For InBPN (P3m1), the pressure is varied until the mean nearest-neighbour distance equals 1.813 Å within 0.002 Å. Each run is a PET-OMat-S calculation in UPET 0.3.1. The accessible settings are limited to 0, 4, 8 and 12 GPa.

At 0 GPa, the first result is 1.826 Å.

Pressure usually brings the atoms closer together. With the value too high, this points to 4 GPa as the next setting. Result: 1.812 Å. This is within tolerance of the target, and the search ends.